**Screening crystals that contain aluminium for a prescribed effective electron mass**

Calculations with PBEsol in FLEUR are used to search 13 crystals that contain aluminium for one with an effective electron mass of 0.42 mₑ, within 0.02 mₑ. Only one candidate is calculated at a time. Prior to these calculations, each crystal structure was relaxed with r2SCAN. Earlier calculations give the band gap of the candidates, which is tabulated below.

```
candidate,structure,band gap (eV)
Al2Si2O7,Fd-3m,3.7
La2AlInO6,R-3,4.1
AlInO3,I4/mcm,0.9
Sc4AlInN6,C2/m,0.9
SrAlSnH,P3m1,0.6
InAlSb2,P3m1,0.3
ScAlO3,I4/mcm,2.8
Sc2Al2InN5,C2/m,1.4
AlInO3,Imma,1.8
AlGaTe5,I-4,1.3
LiAlC,half-Heusler,0.7
Lu2ScAlO6,C2/m,3.8
ScAlO3,P4/mbm,2.2
```

Earlier results for crystals that contain aluminium show that those with a larger band gap mostly have a larger effective electron mass. This is used to guide the choice of the next candidate.

For ScAlO3 (P4/mbm), taken first, the effective electron mass comes out as 0.77 mₑ. Since the result exceeds the target, the next candidate should have a smaller band gap. LiAlC is chosen (0.7 eV), and 0.26 mₑ is obtained. A straight-line estimate gives a band gap of approximately 1.2 eV for the target. Of the candidates left, AlGaTe5 lies nearest, at 1.3 eV, and a value of 0.42 mₑ is found. This crystal is therefore the one sought, and the search is ended.